At which share of Al replaced by Ge does the lattice parameter a of AlAs (wurtzite) come to 4.0894 Å within 0.0040 Å? This was determined from a series of PBEsol calculations performed with GPAW. Runs are available at 0, 5.56, 12.5 and 25 % and at no other settings.

A calculation at 0 % gives a value of 4.0110 Å. An undershoot at the very first run, which used the outermost setting, leaves a single direction open. Moving one step in that direction, to 5.56 %, gives 4.0256 Å. The last two values, joined by a straight line, point to about 29.9 %. Since 25 % is the closest available setting, it was used next and gives 4.0906 Å. As this falls within the tolerance, the search stops, having taken three runs in total.